# The share of Cl replaced by I at which Rb2HfCl6 (Fm-3m) reaches the mean nearest-neighbour distance I was after

Using PBE in the unnamed code, I looked for the share of Cl replaced by I at which the mean nearest-neighbour distance of Rb2HfCl6 (Fm-3m) equals 2.925 Å to within 0.020 Å. I could only run the calculations at 0, 33.3, 50, 83.3 and 100 %, so the answer has to come from those settings.

At 33.3 %, the result is 2.866 Å.

The result is too low, and I do not yet know which way to turn. At 0 %, I get 2.740 Å.

Drawing a straight line through the last two results, I expect the target near 49 %. I ran the closest available setting, 50 %, and got 2.922 Å.

This is within the tolerance, so the search is over.